For Ga2CdTe4 (I-4), the biaxial strain in the (001) plane is sought at which the volume per atom equals 31.943 Å³ to within 0.050 Å³. Each run uses PBEsol in GPAW 26.7.0. The available settings are limited to 0, +1.2, +2.4 and +3.6 %.

We start at 0 %, which gives 31.284 Å³. So far the value is too low. The next setting, +2.4 %, is chosen on the side indicated by the fact that stretching a crystal usually gives it more volume, and it gives 31.936 Å³. This run is within the tolerance, and the search concludes after two runs.